The task is to find the pressure that puts the density of GaInN2 (P4/mmm) at 8.3 g/cm³, with a tolerance of 0.1 g/cm³. We calculate with PBEsol, using VASP 6.6.1. The available settings are 0, 5, 10 and 20 GPa. There are no runs at any other setting.

First run, at 5 GPa: 8.1 g/cm³.

We know that pressure raises the density. With the current value too low, that points to 20 GPa, and the run there gives 8.6 g/cm³.

A linear estimate from the last two runs gives about 11.0 GPa. The closest available setting is 10 GPa, and it gives 8.3 g/cm³.

Inside the tolerance. The search finishes after three runs.